The question addressed is at which strain along [001] under uniaxial stress the uniaxial stress of Mn2Cu2SbAs (P4mm) comes to −2.151 GPa, within 0.200 GPa. It is answered with PBEsol calculations in VASP 6.6.1. The available settings are limited to -2.4, -1.2, +1.2 and +2.4 %.

A value of 1.587 GPa results from the initial run at +2.4 %. Because more stretching needs more tensile stress, and the value so far is too high, the search was moved to −1.2 %. A value of −1.031 GPa was found. The last two runs, joined by a straight line, point to about −2.7 %. The nearest setting that can be used is −2.4 %, where −2.197 GPa is found. This lies within the tolerance of the target, and the search is stopped here.